The search covers 13 crystals that contain antimony and seeks a minimum direct gap of 0.62 eV, within 0.04 eV. Each step is one rVV10 calculation in the unnamed plane-wave code. Each candidate's mean nearest-neighbour distance, as found in earlier calculations, is given in the table.

| candidate | mean nearest-neighbour distance (Å) |
|---|---|
| AgSbCl4 (C2/m) | 2.708 |
| SnBiSbTe4 (C2/m) | 3.142 |
| ScGe2SbSe5 (P3m1) | 2.775 |
| GeBi2Sb2Te7 (P3m1) | 3.095 |
| Sb2S3 (R-3m) | 2.756 |
| Bi3SbTe6 (Cm) | 3.126 |
| GeBiSb3Te7 (P3m1) | 3.084 |
| ScGe2SbTe5 (P3m1) | 2.963 |
| ScGe2SbS5 (P3m1) | 2.657 |
| Ga2GeSb2S7 (P3m1) | 2.609 |
| Ge2BiSbTe5 (P3m1) | 3.015 |
| BiSb3Te2Se4 (Cm) | 2.959 |
| NbPb2SbO6 (Pmm2) | 2.075 |

For crystals that contain antimony, a larger mean nearest-neighbour distance has mostly gone with a smaller minimum direct gap in earlier results, and the choice follows this.

The search starts with GeBiSb3Te7, which gives 0.20 eV.

The result is below the target. A smaller mean nearest-neighbour distance is needed, so Sb2S3 (2.756 Å) comes next and gives 0.26 eV.

Since the value is too low, the next candidate has a smaller mean nearest-neighbour distance: Ga2GeSb2S7, with 2.609 Å. Result: 0.62 eV.

This crystal meets the target 0.62 eV, and the search ends.